Which of 13 crystals of space group P-3m1 has a mean nearest-neighbour distance of 2.7788 Å, within 0.0300 Å? The mean nearest-neighbour distance is calculated with PBE in Quantum ESPRESSO 7.5, one candidate at a time. For guidance, here is the known mean atomic mass of each candidate:

| candidate | mean atomic mass (u) |
|---|---|
| Zr2InS3 | 66 |
| YScTi2O6 | 33 |
| CrMoN2 | 44 |
| AlMoN2 | 38 |
| Al3Ru | 46 |
| Ti2NbCN2 | 38 |
| CoNiTe2 | 93 |
| MnPtSe2 | 102 |
| GeSn2Se3 | 91 |
| NaVS2 | 35 |
| TiCrSe2 | 64 |
| CaAl2Ge2 | 48 |
| SrMg2N2 | 33 |

Earlier work on crystals of space group P-3m1 links mean atomic mass to mean nearest-neighbour distance. A higher mean atomic mass mostly comes with a larger mean nearest-neighbour distance. The choice of candidates follows this.

We start with SrMg2N2, which gives 2.2933 Å. Since the result is too low, the next choice is GeSn2Se3, with a higher mean atomic mass of 91 u. The calculation gives 2.9413 Å. By a linear estimate, the target corresponds to a mean atomic mass of about 76 u. Among those left, Zr2InS3 (66 u) is closest. The calculation gives 2.7280 Å. The search ends without a match. The results so far and the search rule place the wanted mean atomic mass between 66 u and 91 u. None of the untried candidates falls in that range. The closest result was 2.7280 Å, for Zr2InS3.